Finding the biaxial strain in the (0001) plane at which Ta3NbC4 (R-3m) reaches a given mean nearest-neighbour distance

We seek the biaxial strain in the (0001) plane at which Ta3NbC4 (R-3m) has a mean nearest-neighbour distance of 2.2228 Å. A deviation of 0.0020 Å is accepted. The mean nearest-neighbour distance is calculated with LDA, using VASP. Only the settings -1.5, 0, +1.5 and +3 % can be computed. Values between them are not available.

At 0 %, the starting point, the value is 2.2090 Å. The current value is too low. We recall that stretching a crystal usually moves its atoms apart. This points to +3 % as the next setting, and the calculation gives 2.2366 Å.

On a linear estimate, the target lies at about +1.5 %. The nearest setting we can use is +1.5 %. There the value is 2.2224 Å. That value falls within the tolerance, and the search stops here.